Target minimum direct gap in crystals that contain iron

Goal: find one of 11 crystals that contain iron with a minimum direct gap of 0.896 eV, within 0.070 eV. Candidates are calculated one by one with r2SCAN in VASP 6.6.1.

Below is the mean nearest-neighbour distance for each candidate. These values come from earlier calculations.

| candidate | structure | mean nearest-neighbour distance (Å) |
|---|---|---|
| FeF2 | P4_2/mnm | 1.9761 |
| FeP2 | Pnnm | 2.2357 |
| ZrFe2Sn | Heusler | 2.6843 |
| FeTe2 | Pnnm | 2.5519 |
| FeAs2 | Pnnm | 2.3586 |
| FeB2 | Pnma | 1.8279 |
| FeSi | P2_13 | 2.2567 |
| CaMgFeH6 | F-43m | 1.7495 |
| FeF3 | R-3c | 1.9245 |
| VAlFe2 | Heusler | 2.4499 |
| In3Fe | P4_2/mnm | 2.6069 |

The choice follows a trend seen in earlier results for crystals that contain iron. When the mean nearest-neighbour distance is larger, the minimum direct gap is mostly smaller.

The first candidate is VAlFe2. Its minimum direct gap comes out as 0.478 eV. The result is below the target. Next is FeSi, whose mean nearest-neighbour distance is smaller, at 2.2567 Å. It gives 0.350 eV. FeSi goes the wrong way. The mean nearest-neighbour distance alone does not decide the result. We continue. Since the value falls short of the target, the next candidate should have a smaller mean nearest-neighbour distance. This is FeF2, at 1.9761 Å, which yields 1.223 eV. Above the target, so we move to a larger mean nearest-neighbour distance. FeP2 has 2.2357 Å and gives 0.885 eV. This crystal meets the target of 0.896 eV. The search ends here.